Density of Sn (I4_1/amd) as a function of share of Sn replaced by Si

The density of Sn (I4_1/amd) was to be brought to 4.53 g/cm³, within 0.20 g/cm³, by choice of the share of Sn replaced by Si. The runs used PBEsol in VASP. Only the settings 0, 25, 50, 75 and 100 % were available for the runs.

At 50 %, the first run gave 5.79 g/cm³.
The result exceeded the target, but a single run gave no direction. A second run at 100 % gave 3.11 g/cm³.
From the last two runs, a linear estimate pointed to about 74 %. At 75 %, the nearest setting available, the result was 4.64 g/cm³.
The value lay within the tolerance, which ended the search.